## MgF2 (rutile): biaxial strain in the (001) plane required for a target density

Calculations with PBEsol in GPAW 26.7.0 determine at which biaxial strain in the (001) plane the density of MgF2 (rutile) reaches 3.18 g/cm³ within 0.01 g/cm³. The accessible settings are limited to -3, -2, -1 and 0 %.

We start at 0 %, which gives 3.14 g/cm³.

The current value is too low, and stretching a crystal usually lowers its density. Accordingly, −1 % is tried next and yields 3.18 g/cm³. This meets the target within tolerance, which ends the search.